The volume per atom of Ag8SnSe6 (Pmn2_1) depends on the biaxial strain in the (001) plane. We look for the biaxial strain in the (001) plane that gives 23.08 Å³, within 0.04 Å³. For this we run PET-MAD-S 1.6 calculations in UPET 0.3.1. Settings in between cannot be run. The allowed settings are -1.5, 0, +1.5 and +3 %.

The first run is at 0 %. It gives 23.31 Å³.

Our value is too high. It is known that stretching a crystal usually gives it more volume. This points to −1.5 % as the next setting. With −1.5 %, the value is 23.08 Å³.

This value is close enough to the target. No further runs are needed.